Among 13 crystals that contain fluorine, we search for a density of 12.9 g/cm³, with a tolerance of 0.2 g/cm³. The density is calculated for one candidate after another, with PBE in VASP. For each candidate, the mean atomic mass is known in advance. The values are listed here.

```
candidate         structure  mean atomic mass (u)
As2F3                  R-3m                  41.4
V3F                   Fm-3m                  43.0
ScF5                 P4/mmm                  23.3
LaF5                  F-43m                  39.0
NbAlF3     cubic perovskite                  35.4
WS2F                 P6/mmm                  66.7
TaF4                  Im-3m                  51.4
Si4F                   P6mm                  26.3
AlClF2               P6/mmm                  25.1
Sc2F3                 P-3m1                  29.4
ZrBeF4                F-43m                  29.4
Hf6F                  P-31m                 155.7
Be3TeF4                  P1                  28.8
```

Among crystals that contain fluorine, a higher mean atomic mass mostly goes with a higher density. This is known from earlier results. It guided my choice.

The search begins with AlClF2. Its density is 2.3 g/cm³. Since the result is too low, we look for a higher mean atomic mass. Hf6F has 155.7 u. Its result is 12.9 g/cm³. This is within the tolerance of the target. So this is the crystal we were looking for.